The aim here is to find the pressure that gives Ni2Pd (P6_3/mmc) a lattice parameter a of 4.1846 Å, within 0.0030 Å. I ran the calculations with MEAM in LAMMPS 22 Jul 2025. The available settings are 0, 2.5, 5 and 7.5 GPa. No runs are possible between or beyond these values.

I began with a run at 0 GPa and got 4.2019 Å.

The current value is too high. Pressure usually shortens the lattice parameters, so I chose 2.5 GPa as the next setting. It gave 4.1833 Å.

Since this lies within the tolerance, no further runs were needed. The search took two runs in total.